Search for a target density among crystals of two elements

This section searches 11 crystals of two elements for a crystal with a density of 5.292 g/cm³, allowing a deviation of 0.100 g/cm³. Calculations with WC in GPAW are carried out for one candidate after another. The mean atomic mass of each candidate is already known and is listed in the table below.

```
candidate          mean atomic mass (u)
PtSe2 (CdI2 type)                   118
SnS2 (CdI2 type)                     61
GaN (wurtzite)                       42
BAs (zinc blende)                    43
TaS2 (P6_3/mmc)                      82
TiTe2 (CdI2 type)                   101
ZnS (wurtzite)                       49
GeSe (Pnma)                          76
SnSe2 (CdI2 type)                    92
TiSe2 (CdI2 type)                    69
CdSe (wurtzite)                      96
```

In earlier results for crystals of two elements, those with a higher mean atomic mass mostly had a higher density. The search relies on this trend when choosing candidates.

The first calculation is made for PtSe2 and yields 9.795 g/cm³. Since the result is above the target, a crystal with a lower mean atomic mass is chosen next. This is BAs, whose mean atomic mass is 43 u, and its result is 5.224 g/cm³. Since this result is within the tolerance of the target value, the search among the candidates is complete.